Target: a band gap of 1.861 eV, within 0.100 eV, among 16 crystals of space group Pm that contain nitrogen. Candidates were calculated one by one with PBEsol in VASP.

Earlier calculations give the mean nearest-neighbour distance of each candidate:

| candidate | mean nearest-neighbour distance (Å) |
|---|---|
| TiAl3N4 | 1.902 |
| Sc3GaIn2As2N8 | 2.032 |
| Si2SnN4 | 1.775 |
| Zr3Si3N8 | 1.825 |
| ZrHf2BCN | 2.299 |
| Rb2Se2SN2O3 | 1.771 |
| Sc3Al3Ga2N8 | 1.934 |
| Al3InN4 | 1.914 |
| Al2GaBN4 | 1.737 |
| Sc4Al3GaN8 | 2.078 |
| Y3GaN4 | 2.117 |
| Al4PN3 | 1.948 |
| Y2Sc4GaInN8 | 2.247 |
| ZrHf3SiCN2 | 2.310 |
| Hf3Nb2Mo3N8 | 2.201 |
| ZrZnAl2N4 | 1.924 |

The choice is guided by earlier results for crystals of space group Pm that contain nitrogen: in these, a larger mean nearest-neighbour distance usually comes with a smaller band gap.

1. For Y2Sc4GaInN8, the first candidate, the band gap is 0.565 eV.
2. The value is too low, so the next candidate, Sc3GaIn2As2N8, has a smaller mean nearest-neighbour distance (2.032 Å). It yields 0.000 eV.
3. The result for Sc3GaIn2As2N8 moved away from the target, against the rule of thumb, so the mean nearest-neighbour distance is not all that counts. The search continues. Since the value falls short, we chose Al2GaBN4, with a smaller mean nearest-neighbour distance of 1.737 Å, and obtained 3.670 eV.
4. From the last two runs, a linear estimate points to a mean nearest-neighbour distance of about 1.882 Å. TiAl3N4, with 1.902 Å, is closest among the rest and yields 0.000 eV.
5. The last two results, taken on a straight line, point to a mean nearest-neighbour distance near 1.818 Å. Next is Zr3Si3N8, closest at 1.825 Å. It gives 1.887 eV.

This meets the target of 1.861 eV, so it is the crystal in question.